The question was which of 8 crystals of space group Pm-3m that contain nitrogen had a transverse speed of sound of 3.922 km/s, within 0.060 km/s. We calculated the transverse speed of sound one candidate at a time, with r2SCAN in VASP. The table below lists the known mean atomic mass of each candidate.

\begin{tabular}{lr}
\hline
candidate & mean atomic mass (u) \\
\hline
ScIn3N4 & 55.68 \\
Ca3GeN & 41.37 \\
Ti4CN3 & 30.69 \\
Zr4CN3 & 52.37 \\
Sc3InN & 52.74 \\
Hf4CN3 & 96.00 \\
Ti3TlN & 72.40 \\
Sc3InN4 & 38.21 \\
\hline
\end{tabular}

Earlier results for crystals of space group Pm-3m that contain nitrogen showed a pattern. Those with a higher mean atomic mass mostly had a lower transverse speed of sound. This guided the choice. Sc3InN was calculated first. The transverse speed of sound was 4.231 km/s. Above the target. A crystal with a higher mean atomic mass was needed. We took ScIn3N4 (55.68 u), which gave 3.921 km/s. This was the crystal we were looking for. The search stopped.